**Selection from crystals that contain indium on the basis of band gap**

This memo sets out a search among 15 crystals that contain indium for a band gap of 2.816 eV within 0.100 eV, calculating one candidate at a time with PBE in GPAW 26.7.0. The geometries used here are those obtained from an earlier relaxation with PBEsol. For guidance, the mean atomic mass of each candidate, already known, is tabulated below.

<table>
<tr><th>candidate</th><th>structure</th><th>mean atomic mass (u)</th></tr>
<tr><td>GaInAsP</td><td>Pmm2</td><td>72.61</td></tr>
<tr><td>NaInSe2</td><td>R-3m</td><td>73.94</td></tr>
<tr><td>In4SbAsP2</td><td>Cm</td><td>89.74</td></tr>
<tr><td>GaInS3</td><td>R3c</td><td>56.14</td></tr>
<tr><td>Al2In3SbP4</td><td>Cm</td><td>64.41</td></tr>
<tr><td>In2AuSb3</td><td>Imm2</td><td>131.98</td></tr>
<tr><td>InBi</td><td>Immm</td><td>161.90</td></tr>
<tr><td>AlInBiP</td><td>R3m</td><td>95.44</td></tr>
<tr><td>Ga5InSb3P3</td><td>Cm</td><td>76.80</td></tr>
<tr><td>Nb3InN4</td><td>Pm-3m</td><td>56.20</td></tr>
<tr><td>Sc5InN6</td><td>P4/mmm</td><td>35.30</td></tr>
<tr><td>LiInSn2O6</td><td>Pmm2</td><td>45.52</td></tr>
<tr><td>AlGaInN3</td><td>P2_1</td><td>42.26</td></tr>
<tr><td>MgInPO5</td><td>P2_1/c</td><td>31.26</td></tr>
<tr><td>ScInO3</td><td>R3c</td><td>41.55</td></tr>
</table>

For crystals that contain indium, previous results indicate that the band gap is mostly smaller where the mean atomic mass is higher. The choice of the next candidate follows this trend. AlInBiP was calculated first and gives 0.000 eV. This is below the target, so a crystal with a lower mean atomic mass was chosen next: MgInPO5, whose mean atomic mass is 31.26 u. It gives 2.880 eV. That matches the target of 2.816 eV, so this is the crystal being looked for.